This search uses PBEsol in VASP to find out at which biaxial strain in the (001) plane the isotopically pure lattice thermal conductivity at 300 K of GeO2 (rutile) comes to 43 W/(m K), within 1 W/(m K). For this, the options are -1.2, 0, +1.2 and +2.4 %, with nothing outside that list.

At +2.4 %, the first result is 31 W/(m K). Run one used an extreme setting, and its value was too low. That leaves settings on one side only, and +1.2 % comes next, giving 37 W/(m K).

A straight line through the last two runs reaches the target at about 0.0 %. The nearest available setting is 0 %, which gives 43 W/(m K). That falls within tolerance, which finishes the search in three runs.

Here are all the runs from above, in the order they were carried out.

| strain (%) | lattice thermal conductivity at 300 K, single isotopes (W/(m K)) |
|---|---|
| 2.4 | 31 |
| 1.2 | 37 |
| 0 | 43 |